Matching a set density of states near the Fermi level within a group of crystals that contain sodium

The search looks among 10 crystals that contain sodium for one with a density of states near the Fermi level of 0.370 states/eV per atom, within 0.010 states/eV per atom. Each candidate is calculated in turn with AM05 in SIESTA.

The mean nearest-neighbour distance of every candidate is known from earlier calculations. It is listed in the following table.

| candidate | mean nearest-neighbour distance (Å) |
|---|---|
| Na6SeC (P-6m2) | 2.68 |
| NaSc2AgTe4 (P4/mmm) | 2.95 |
| NaAg (CsCl type) | 3.05 |
| Na2Mg3P2S (P4/mmm) | 2.64 |
| Na6CS (R-3m) | 2.74 |
| NaIn2 (P6/mmm) | 3.11 |
| NaBi3 (P6_3/mmc) | 3.49 |
| NaCd3 (Cu3Au type) | 3.14 |
| Na6SeC (R-3m) | 2.67 |
| NaCu4S4 (P-3m1) | 2.29 |

In crystals that contain sodium, the mean nearest-neighbour distance and the density of states near the Fermi level mostly rise together, as earlier results show. Those with a larger mean nearest-neighbour distance thus tend to have a higher density of states near the Fermi level. This guided the search.

The search starts with NaSc2AgTe4. The result is 0.265 states/eV per atom. The result is below the target. So the next candidate has a larger mean nearest-neighbour distance: NaCd3, at 3.14 Å. It gives 0.354 states/eV per atom. The value is too low. The search moves to a larger mean nearest-neighbour distance. NaBi3, with 3.49 Å, gives 0.482 states/eV per atom. Of the values computed in three runs, the one for NaCd3 (0.354 states/eV per atom) came closest. By those results and the search rule, the wanted crystal should have a mean nearest-neighbour distance between 3.14 Å and 3.49 Å. No untried candidate falls there, so the search ends without a result.